At which strain along [001] under uniaxial stress does the uniaxial stress of MnFe2 (C2/m) reach −9.9 GPa, within 0.9 GPa? This is answered here by calculations with PBEsol in GPAW 26.7.0. For reference, the available settings are -2.4, -1.2, +1.2 and +2.4 %, and no others.

The search starts at −1.2 %, with a result of −4.6 GPa. It is known that more stretching needs more tensile stress. With the current value too high, the next setting to try is −2.4 %, which yields −10.0 GPa. This lies within the tolerance, so the search ends after two runs. The exact target of −9.9 GPa would lie at about −2.38 %, by interpolation between the runs.